The task is to find which of 15 crystals of three elements has a maximum zone-centre phonon frequency without LO shift of 215.5 cm⁻¹, within 20.0 cm⁻¹. For this, the maximum zone-centre phonon frequency without LO shift of one candidate after another is calculated with PET-OMat-S, using UPET 0.3.1.

For all candidates, the mean atomic mass is known in advance. It is given in the table below.

\begin{tabular}{lr}
\hline
candidate & mean atomic mass (u) \\
\hline
ZnCdSe2 (P-4m2) & 84 \\
Ca2Ga3Ag3 (Pm) & 77 \\
PbHF (half-Heusler) & 76 \\
Si3Ge4Pb (P3m1) & 73 \\
Sc5Al3N8 (Pm) & 26 \\
Li3TaTe4 (Pm-3m) & 89 \\
Zn5Te2S3 (I-4m2) & 68 \\
Fe2CoPd5 (P4/mmm) & 88 \\
CaGa2C2 (P2/m) & 41 \\
Al5BP6 (Cm) & 28 \\
Ni6PdPt (P4/mmm) & 82 \\
CuAg11Sn4 (Amm2) & 108 \\
TaCu6W (P4/mmm) & 93 \\
Al6CoAu (P-6m2) & 52 \\
NiSnN2 (P3m1) & 51 \\
\hline
\end{tabular}

Among crystals of three elements, a higher mean atomic mass has mostly been found together with a lower maximum zone-centre phonon frequency without LO shift in earlier results. The search is guided by this rule.

To begin with, the maximum zone-centre phonon frequency without LO shift of Ni6PdPt is calculated. It is 260.5 cm⁻¹. This result is too high, so a crystal with a higher mean atomic mass is chosen next: Fe2CoPd5, whose mean atomic mass is 88 u. It gives 221.1 cm⁻¹. The crystal that was sought has thus been found.